## Finding the strain along [100] under uniaxial stress that gives NbCrN2 (P4/mmm) the wanted transverse strain

I looked for the strain along [100] under uniaxial stress that brings the transverse strain of NbCrN2 (P4/mmm) to -0.538 %, within 0.070 %, using PBEsol in VASP 6.6.1. Runs are limited to -3, -1.5, +1.5 and +3 %, and no other settings are available.

I started at -1.5 % and got 0.399 %.

The current value is too high, and a crystal that is stretched in one direction usually shrinks across it. That makes +1.5 % the sensible next step. It gave -0.384 %.

That moved the right way but not far enough, so the next run is further on, at +3 %. It gives -0.757 %.

That's where the search stops, with no setting inside the tolerance. The target, -0.538 %, lies between what +1.5 % and +3 % give, and those two are neighbours. +1.5 % is the closer of the pair at -0.384 %, and linear interpolation puts the crossing near +2.1 %.